The aim here is to find at which pressure the lattice parameter b of AlIn4Sb5 (Imm2) comes to 22.539 Å, within 0.020 Å. I answer this with PET-OMAD-S calculations in UPET. Calculations can be carried out only at the following settings: 0, 0.5, 1, 1.5 and 2 GPa.

The first run, at 0 GPa, gave 22.783 Å. Given that pressure usually shortens the lattice parameters, and that the value so far was too high, the appropriate next setting was 0.5 GPa. At this setting I found 22.693 Å.

A straight line through the last two runs reaches the target at about 1.36 GPa. The nearest available setting is 1.5 GPa, which gave 22.536 Å. With this value inside the tolerance, I stopped the search after three runs in total.